Among 9 crystals that contain gallium, we searched for one with a longitudinal speed of sound of 6.30 km/s to within 0.10 km/s. Each candidate was calculated in turn with SevenNet-l3i5 as implemented in SevenNet.

For all candidates, the mean atomic mass is known in advance, as listed below.

```
candidate           mean atomic mass (u)
Y2AlGaO6 (P-6m2)                   37.05
Al3GaSb2P2 (P-4m2)                 57.02
GaInSb2 (P3m1)                    107.02
ScGaCu2O4 (P-3m1)                  38.22
GaCuHg2S4 (Aem2)                   82.84
GaInP2N4O2 (P1)                    33.45
Al2GaInS6 (R3)                     43.09
Al6GaBP8 (F-43m)                   30.64
Al2GaIn5Sb5P3 (Pm)                 87.47
```

In earlier results for crystals that contain gallium, crystals whose mean atomic mass is higher mostly have a lower longitudinal speed of sound. We rely on this trend when selecting candidates.

1. For the first candidate, GaCuHg2S4, the longitudinal speed of sound came out as 3.76 km/s.
2. The last result fell short of the target. We therefore moved to a lower mean atomic mass and calculated ScGaCu2O4 (38.22 u), obtaining 6.32 km/s.

It is therefore the crystal that was looked for. The search required two runs.